The task was to find, by calculation with r2SCAN (shifted to the r2SCAN0 gap) in VASP 6.6.1, the share of Al replaced by Ga at which Al4C3 (R-3m) has a median optical transition energy of 7.637 eV within 0.060 eV. I should say that runs are possible at 0, 25, 62.5, 87.5 and 100 % and at nothing in between.

I started at 100 %, which gave 6.748 eV. Next comes 62.5 %, with a result of 7.233 eV. The reason for this choice is that the first run, at an end of the available settings, gave a value that was too low, which leaves only one side open. A linear estimate from the last two runs gives about 31 %. The next run was therefore at 25 %, the nearest available setting, with a result of 7.668 eV. This result is close enough to 7.637 eV, so no further runs are needed. The search took three runs in total.